We search for the share of Ga replaced by Sc at which the volume per atom of AlGa3O6 (R3) reaches 9.947 Å³ within 0.060 Å³, computing each run with SevenNet-0+D3(BJ) in SevenNet. We restrict the calculations to the settings 0, 33.3, 66.7 and 100 %, since the setup admits no others.

We start at 66.7 % and obtain 10.325 Å³. We are above the target and do not yet know the direction, so we probe 33.3 %. The result is 9.973 Å³. The result meets the target of 9.947 Å³ within the tolerance, so the search stops here.